Using UPET at the PET-OMat-S level, we search for the pressure that brings the lattice parameter c of SrEuTi2O6 (I-42m) to 7.888 Å within 0.004 Å. We considered exclusively the values 0, 2, 4 and 6 GPa.

Initially, at 0 GPa, the value is 7.936 Å. At this stage the result is too high. It is known that pressure usually shortens the lattice parameters. The search therefore moves to 2 GPa, which yields 7.911 Å.

Following a straight line through the latest pair of runs points to roughly 3.8 GPa. The calculation at 4 GPa returns 7.888 Å. This lies within the tolerance of the target, so the search ends after three runs.